**Adjusting strain along [0001] under uniaxial stress to reach a target volume per atom in Cd2NF (R-3m)**

Calculations at the WC level in SIESTA 5.4.2 are used here to find at which strain along [0001] under uniaxial stress the volume per atom of Cd2NF (R-3m) equals 14.361 Å³, within 0.005 Å³. The available settings are 0, +0.5, +1 and +1.5 %, and runs at settings in between are not possible.

At 0 %, the first result is 14.300 Å³. The value so far is too low. Because stretching a crystal usually gives it more volume, the next run uses +0.5 %, which gives 14.329 Å³.

Next, +1 % is chosen as the setting nearest to +1.05 %, where a straight line through the last two runs meets the target. It gives 14.362 Å³. This lies within the tolerance, so the search ends here.